## Selection by minimum direct gap from films with (110) faces that contain oxygen

Which of 12 films with (110) faces that contain oxygen has a minimum direct gap of 3.63 eV, within 0.10 eV? Minimum direct gap is calculated for one candidate at a time with PBEsol in Quantum ESPRESSO.

The mean nearest-neighbour distance of each candidate is known from earlier calculations:

```
candidate       crystal structure    film  mean nearest-neighbour distance (Å)
ZrO2(110)                I4_1/amd   8.5 Å                               1.9843
TaNO(110)                  P2_1/c  10.5 Å                               1.9885
Li2SiO3(110)               Cmc2_1   4.7 Å                               1.6893
ZrSiO4(110)              I4_1/amd   7.0 Å                               1.7234
Mg2ZnCdO4(110)               P4mm   4.4 Å                               2.0978
Cd2As2O7(110)                C2/m  10.9 Å                               1.8089
Y2Si2O7(110)                 C2/m  10.7 Å                               1.7379
BaO(110)                rock salt   5.9 Å                               2.6520
ScTaO4(110)                I4_1md   4.8 Å                               1.8967
HfTiO4(110)                  C2/m   7.2 Å                               1.8831
ScPO4(110)               I4_1/amd   9.3 Å                               1.6439
AlGaO3(110)                  C2/m  11.6 Å                               1.7785
```

The choice of the next candidate follows a trend seen in earlier results for films with (110) faces that contain oxygen: a larger mean nearest-neighbour distance mostly comes with a smaller minimum direct gap.

1. The search starts with Li2SiO3(110), which gives 3.93 eV.
2. The value is too high. Y2Si2O7(110), whose mean nearest-neighbour distance is larger at 1.7379 Å, is calculated next and gives 4.28 eV.
3. Y2Si2O7(110) does not follow the rule of thumb: its result lies further from the target. Mean nearest-neighbour distance alone does not determine the outcome. Since the value is above the target, HfTiO4(110) is chosen for its larger mean nearest-neighbour distance (1.8831 Å). Result: 3.55 eV.

The result matches 3.63 eV, so this crystal is the one sought. The search ends after three runs.